We look for a crystal among 8 crystals of space group Pmc2_1 with a minimum direct gap of 4.535 eV. A deviation of up to 0.100 eV is accepted. Each candidate is calculated separately with GPAW at the HSE06@PBE level. Structure relaxation was done separately, with PBEsol. Each candidate comes with a known mean atomic mass, shown here.

```
candidate  mean atomic mass (u)
GaAlP2                     39.7
LiHS                       13.3
GaAlN2                     31.2
AlBN2                      16.5
GaAlAs2                    61.6
LiHSe                      29.0
GePbSeS                    97.7
GaAlSb2                    85.1
```

For crystals of space group Pmc2_1, earlier results link mean atomic mass and minimum direct gap. As the mean atomic mass rises, the minimum direct gap usually falls. The choice follows that link. Candidate 1 is GePbSeS. It gives 1.353 eV. Below target. The next choice is GaAlN2, with a lower mean atomic mass of 31.2 u. Its result is 4.360 eV. The last two results suggest, by a straight line, a mean atomic mass of about 27.3 u. Among those left, LiHSe is nearest with 29.0 u. It yields 3.583 eV. LiHSe went the wrong way. The mean atomic mass alone does not decide the outcome. Since the value is too low, we look for a lower mean atomic mass. LiHS has 13.3 u. It gives 4.553 eV. The result is close enough to the target. So this crystal is the one we wanted.